Searching over biaxial strain in the (010) plane for a target strain normal to the plane in TaNb5P6 (Imm2)

Using PBE in GPAW 26.7.0, I searched for the biaxial strain in the (010) plane that brings the strain normal to the plane of TaNb5P6 (Imm2) to 0.965 %, within 0.200 %. Runs can be done at -2.4, -1.2, +1.2 and +2.4 % and at no other setting.

At +2.4 %, the first run gave -1.884 %. The current value is too low. A crystal that is stretched in a plane usually gets thinner across it, so I chose +1.2 % as the next setting. It gave -0.969 %. The last two runs put the target at about -1.3 % on a straight line. At -1.2 %, the nearest available setting, I got 1.023 %. Since this lies within the tolerance, no further runs were needed. The search took three runs in total.